## Reaching a set lattice parameter c in Y2GaInS6 (P-6m2) by adjusting the pressure

At which pressure does the lattice parameter c of Y2GaInS6 (P-6m2) come to 14.756 Å, within 0.020 Å? Calculations with LDA in VASP answer this. Results are available for 0, 1.5, 3, 4.5 and 6 GPa, and nowhere in between.

Starting at 0 GPa gives a value of 14.931 Å.

The value so far is too high. Since pressure usually shortens the lattice parameters, the next run uses 3 GPa, which gives 14.749 Å.

This is within the tolerance, so the search ends here.

For exactly 14.756 Å, interpolation between the runs gives a setting of about 2.88 GPa.